For Ge3N4 (P6_3/m), the question is which biaxial strain in the (0001) plane gives a minimum direct gap of 2.238 eV, to within 0.020 eV. It is answered with PBE calculations in SIESTA. The geometries used were relaxed with PBEsol in advance. No settings other than -0.5, 0, +0.5 and +1 % are available for calculation.

At 0 %, the first result is 2.168 eV.
Too low, but a single run cannot show which way to go. A second run at +0.5 % gives 2.051 eV.
The straight line through the two most recent runs meets the target at about −0.30 %. At −0.5 %, the nearest setting, the result is 2.277 eV.
The search ends without a match. The target of 2.238 eV falls between the results for neighbouring settings −0.5 % and 0 %, yet both miss the tolerance. −0.5 % comes closest, with 2.277 eV, and linear interpolation puts the target near −0.32 %.